**Matching a formation energy specification within crystals that contain cadmium**

Question: which of 9 crystals that contain cadmium has a formation energy of −0.6287 eV/atom, within 0.0200 eV/atom? The formation energy is calculated for one candidate at a time with SevenNet-l3i5+D3(BJ) in SevenNet. From earlier calculations, the mean nearest-neighbour distance of each candidate is:

```
candidate    structure  mean nearest-neighbour distance (Å)
Mg2CdHg2S5       I-4m2                                2.494
MgCdS2           I-42d                                2.459
Mg3Cd3Se2S4         Cm                                2.634
ZnCdSe2           P3m1                                2.511
CdSnO2          P2_1/m                                2.142
MgHf2CdO6           R3                                2.065
Cd2BrCl3          Fmm2                                2.521
MgCd2HgTe4          Cm                                2.801
MgCd7O8            R3m                                2.170
```

Guided by earlier results for crystals that contain cadmium, where a larger mean nearest-neighbour distance mostly came with a higher formation energy, the search picks candidates accordingly.

1. Starting with MgCdS2 gives a formation energy of −1.0855 eV/atom.
2. Since the result falls short, Mg3Cd3Se2S4 is chosen for its larger mean nearest-neighbour distance of 2.634 Å. Result: −1.0105 eV/atom.
3. The value is below target. A larger mean nearest-neighbour distance should help, so MgCd2HgTe4 (mean nearest-neighbour distance 2.801 Å) was run next and gives −0.4002 eV/atom.

After three runs, the search ends without a candidate. The guiding rule and the data collected place the required mean nearest-neighbour distance between 2.634 Å and 2.801 Å, and no remaining untried candidate lies there. Closest result: MgCd2HgTe4, with −0.4002 eV/atom.